### Search over share of S replaced by Se for the target density of WMo3S8 (Imm2)

At what share of S replaced by Se does the density of WMo3S8 (Imm2) reach 5.6 g/cm³, within 0.1 g/cm³? Calculations with r2SCAN+D3(BJ) in VASP were used to find out. Bear in mind that we can only look at 0, 12.5, 50, 75 and 100 %, since those are the settings for which runs can be done here.

At 100 %, the starting point, the result is 7.5 g/cm³. The first run sat at one end of the available settings and its value came out too high. That leaves only the settings on one side, so the next run uses 75 %, which gives 7.0 g/cm³.

A straight-line estimate through the last two runs lands at about 5 %. Since 0 % is the nearest available setting, that was run next, giving 5.6 g/cm³. This is within the tolerance of the target, so the search stops here after three runs.